Calculations with UPET at the PET-OMAD-S level are used to find the strain along [11-20] under uniaxial stress at which MgTl3 (P6_3/mmc) has a transverse strain of −0.6 % ± 0.1 %. The permitted settings are -3, -1.5, +1.5 and +3 %. No other values can be requested.

The search starts at +3 %, which gives −1.3 %.

Value so far: too low. Physically, a crystal that is stretched in one direction usually shrinks across it. The search therefore moves to +1.5 %, with the result −0.6 %.

This is within the tolerance, and the search ends.